Take 12 crystals of four elements. We look for a band gap of 1.887 eV, with a tolerance of 0.070 eV. We calculate one crystal after another with PBE+D3 in CP2K.

First, the known values. Earlier calculations give each candidate's formation energy, as listed here.

| candidate | structure | formation energy (eV/atom) |
|---|---|---|
| Si2GeSnO8 | Pmmm | −1.99 |
| Zn3CdHg2Se6 | Cm | −0.48 |
| Al2In4Sb3P3 | P3m1 | −0.20 |
| Ga2InBiO6 | R-3 | −1.56 |
| Li4PbSe2I2 | P4/mmm | −1.10 |
| AlIn2AsP2 | P3m1 | −0.34 |
| Bi6Te4Se3S2 | Cm | −0.30 |
| AlIn3SbP3 | R3m | −0.25 |
| InBPN | P3m1 | −0.20 |
| BaNa3Sr2P3 | Amm2 | −0.87 |
| Mg2CdAsP | P-4m2 | −0.36 |
| MgCuPBr | P4/mmm | −0.27 |

We can lean on earlier results for crystals of four elements. In those, the band gap is mostly smaller where the formation energy is higher. So we pick candidates with that in mind.

The search begins with Ga2InBiO6. Its band gap is 1.720 eV.

Too low. We move to Si2GeSnO8, whose formation energy is lower at −1.99 eV/atom. That gives 1.895 eV.

That is close enough to the target. This crystal is the one, and it took two runs to find.